The question is which biaxial strain in the (0001) plane brings the band gap of GeSnO4 (P-3m1) to 2.45 eV, within 0.05 eV. Each run uses HSE06 in the unnamed plane-wave code. All crystal structures had first been relaxed with rVV10. Available settings for runs: -2, -1, 0, +1 and +2 %, and none in between.

The search starts at 0 % and gets 2.99 eV.

That is too high, and one run does not show which way to go. A second run at +2 % gives 2.47 eV. The result lies within tolerance, and the search is complete after two runs.